### Selection of elemental crystals by Drude plasma energy

The question addressed here is which of 14 elemental crystals has a Drude plasma energy of 10.37 eV, within 0.20 eV. The Drude plasma energy is calculated for one candidate at a time with PW91 in SIESTA 5.4.2.

For each candidate the volume per atom is known from prior calculations, as set out below.

| candidate | structure | volume per atom (Å³) |
|---|---|---|
| Cd | hcp | 22.1 |
| Na | bcc | 36.5 |
| Ir | fcc | 14.6 |
| Pt | fcc | 15.7 |
| Au | fcc | 18.2 |
| Na | C2/m | 36.6 |
| Bi | R-3m | 36.9 |
| Na | fcc | 36.6 |
| Al | I4_1/amd | 19.5 |
| Zn | hcp | 14.5 |
| Al | fcc | 16.6 |
| Tc | hcp | 14.6 |
| Na | hcp | 36.6 |
| Si | I4_1/amd | 15.7 |

The choice of candidates rests on earlier findings for elemental crystals, according to which their volumes per atom and Drude plasma energies mostly vary in opposite directions. The search begins with Pt, for which the calculation gives 8.47 eV. Because this value is below the target, the next calculation concerns Ir, whose volume per atom is smaller, at 14.6 Å³. It returns 10.51 eV. With this value the search is complete, as this crystal meets the requirement.